Biaxial strain in the (110) plane as a control on the volume per atom of Ga2Pt (antifluorite)

Using PBEsol in the unnamed plane-wave code, we searched for the biaxial strain in the (110) plane giving a volume per atom of 17.22 Å³ for Ga2Pt (antifluorite), to within 0.03 Å³. The available runs covered -2, -1, 0, +1 and +2 % and no other settings.

The search began at 0 %, with a result of 17.31 Å³. Because stretching a crystal usually gives it more volume, and the value so far was too high, we moved to −1 %. It gave 17.17 Å³. No setting met the tolerance. The target of 17.22 Å³ lay between the results for −1 % and 0 %, which are neighbouring settings, but neither was close enough. The closest was −1 %, at 17.17 Å³, and a straight line between the two results reached the target at about −0.6 %.